Using PBEsol in VASP, I searched for the biaxial strain in the (001) plane at which Ga2InN3 (I-4m2) has a strain normal to the plane of 1.1 %, with a tolerance of 0.2 %. Only a fixed set of settings was available for the calculations, namely -2, -1, +1 and +2 %, so the answer has to be one of these.

A first run was made at -2 %, and the result is 2.2 %.

It is known that a crystal that is stretched in a plane usually gets thinner across it. As the result up to this point was too high, this pointed towards -1 %, which gave 1.1 %.

With 1.1 % at -1 %, the target is met, and two runs were needed altogether.